Searching crystals that contain fluorine for a chosen band gap

Which of these 11 crystals that contain fluorine reaches a band gap of 3.202 eV? A miss of up to 0.200 eV is allowed. We compute the band gap of one candidate after another, using PBEsol in VASP. We start from known values. Earlier calculations give the formation energy listed here for each candidate.

```
candidate	structure	formation energy (eV/atom)
Mg3CdF8	C2/m	-3.1953
Sn3PbF8	Pm-3m	-2.2403
KNaCr2F8	Immm	-2.6519
SrCdF4	P4/mmm	-3.0458
ZnPtF6	R-3m	-1.6080
Zn3CdF8	C2/m	-2.2513
Cs4SnPb3F12	Im-3m	-2.4969
LiCuBrF	P3m1	-1.2594
Ag4AsF	R-3m	-0.1903
Rb4ClF3	Pm-3m	-2.4137
BaSrPb2HF7	Amm2	-2.7487
```

We use a rule from earlier results for crystals that contain fluorine. A higher formation energy usually comes with a smaller band gap. This guides the choice.

First up is SrCdF4, with a result of 3.953 eV.

Too high. The next candidate should have a higher formation energy. We take KNaCr2F8 (−2.6519 eV/atom), which gives 1.196 eV.

A straight line through the last two results puts the target at a formation energy of about −2.9385 eV/atom. Of the candidates left, BaSrPb2HF7 comes nearest, at −2.7487 eV/atom, and it gave 3.168 eV.

This crystal meets the target of 3.202 eV. The search is complete.